### Ba2TiSnO6 (P4/mmm): setting the band gap by strain along [100] under uniaxial stress

Target: a band gap of 1.638 eV for Ba2TiSnO6 (P4/mmm), within 0.007 eV. The setting varied is strain along [100] under uniaxial stress, and each run uses PBE in VASP. The available settings are limited to 0, +1, +2 and +3 %.

First run: 1.622 eV at +1 %. As the value is too low and the direction is not yet known, the next run is at +3 %. It yields 1.532 eV. Since the step went the wrong way, 0 % is tried next. It gives 1.655 eV. Neither 0 % nor +1 %, adjacent among the available settings, lands within the tolerance of the target value, though 1.638 eV lies between their results. Closest: +1 %, giving 1.622 eV. Interpolating linearly gives roughly +0.5 %.